Calculations with PBE0@PBE, run in GPAW, were set up to find the biaxial strain in the (0001) plane at which the minimum direct gap of AlGa2InO6 (R3) reached 4.878 eV, give or take 0.009 eV. The calculations started from structures that had already been relaxed with PBE. Only a fixed set of settings was available for the simulations: -1.5, -1, -0.5 and 0 %.

The search began at 0 %, which gave 4.807 eV.

An extreme setting opened the search and produced a value below the target. The next step therefore went the only way left, to −1 %, where the result was 4.932 eV.

Fitting a straight line to the last two runs gave an estimate of about −0.57 %. The closest available setting was −0.5 %, and it yielded 4.872 eV.

That settled it. The result lay within the tolerance, and three runs had been enough.